### Selection of a crystal by ionisation energy from single layers

Which of 10 single layers has an ionisation energy of 6.904 eV, within 0.090 eV? The ionisation energy is calculated with PBE+D3 in CP2K, one candidate at a time. The crystal structures were relaxed beforehand with PBEsol.

From earlier calculations, the band gap is known for each candidate. The values are:

```
candidate  band gap (eV)
MgHgCl4              2.9
GaSe                 2.1
GaS                  2.6
CaMgCl4              5.7
Sb2Se3               0.6
In2Se3               0.5
MgCuCl4              0.9
Bi2Se3               0.9
MgCdCl4              4.4
MgZnCl4              5.0
```

The search is guided by earlier results for single layers, in which a larger band gap mostly came with a higher ionisation energy.

1. The first candidate is MgHgCl4. Its ionisation energy comes out as 7.719 eV.
2. The result exceeds the target. Next comes MgCuCl4, whose band gap is smaller at 0.9 eV. Result: 6.888 eV.

This matches 6.904 eV within the tolerance. The search ends here.